Finding the shear strain between [110] and [001] at which Cu2AgSn (Heusler) reaches a wanted mean nearest-neighbour distance

Question: for which shear strain between [110] and [001] is the mean nearest-neighbour distance of Cu2AgSn (Heusler) equal to 2.7219 Å, within 0.0040 Å? I settle it with calculations at the MACE-MPA-0 level in MACE. For the calculations, I am limited to 0, +1.5, +3 and +4.5 %.

Starting at 0 %, I get 2.7543 Å. Starting from the extreme setting gave a value that is too high, so I move inward to +1.5 %. The result is 2.7344 Å. From the last two points, a straight line gives roughly +2.4 %. The closest setting I can use is +3 %, and it gives 2.7150 Å. No setting meets the tolerance. +1.5 % and +3 % are neighbours and bracket the target of 2.7219 Å, yet both miss it. I take +3 % as the closest, with 2.7150 Å, and note that linear interpolation puts the target at about +2.5 %.